Calculations with PBE in VASP were run to find the thickness of a film with (100) faces that brought the surface energy of MgSiN2 (Pna2_1) to 1.868 J/m² within 0.002 J/m². Only the settings 5.3, 8, 10.6 and 13.3 Å were available for runs.

The starting point was 10.6 Å. The result was 1.862 J/m².

The result fell short of the target, and a single run did not show which way to go. A second run at 13.3 Å gave 1.867 J/m². That value lay within the tolerance, and the search was closed.